PBEsol calculations in the unnamed plane-wave code are used to find the isotropic strain that gives MoP (CsCl type) a pressure of -9.5 GPa. A result within 2.0 GPa counts as a match. The choice of setting is limited to -1.47, +1.48, +3.14, +4.51 and +4.58 %.

The search starts at +3.14 %. The result there is -19.1 GPa. The value so far is too low. It is known that compressing the lattice raises the pressure. The next setting is therefore +1.48 %. It gives -10.1 GPa. This is within the tolerance of the target. The search ends.